Search over share of Sb replaced by As for the density of BSb (zinc blende)

The aim is the share of Sb replaced by As at which BSb (zinc blende) has a density of 5.23 g/cm³, within 0.05 g/cm³. Runs with PBEsol in VASP 6.6.1 are used to find it. Runs are available only at 0, 25, 50, 75 and 100 %.

Starting at 0 % gives a value of 6.14 g/cm³.

With the extreme setting, the first result was too high. The search therefore continued on the one remaining side with 50 %, which gave 5.76 g/cm³.

The direction was correct, the step too short. A run at 100 % gives 5.22 g/cm³.

This lies within the tolerance of the target, so the search ends.

The runs described above are collected below in chronological order.

```
share replaced (%)  density (g/cm³)
0                              6.14
50                             5.76
100                            5.22
```